Which biaxial strain in the (0001) plane brings Zn4CdS5 (R3m) to the wanted volume per atom?

We look for the biaxial strain in the (0001) plane at which the volume per atom of Zn4CdS5 (R3m) reaches 19.928 Å³, within 0.070 Å³, and answer this with PET-OMAD-S calculations in UPET. We restrict the search to -2.4, -1.2, 0, +1.2 and +2.4 %, since the setup allows runs at these settings only.

The first run, at +2.4 %, gives 20.915 Å³.

The current value is too high, and stretching a crystal usually gives it more volume. The next run therefore uses 0 % and returns 20.256 Å³.

A linear estimate from the last two runs puts the target near −1.2 %. We run the nearest available setting, −1.2 %, and get 19.929 Å³.

The run at −1.2 % gives 19.929 Å³ and meets the target of 19.928 Å³. The search takes three runs.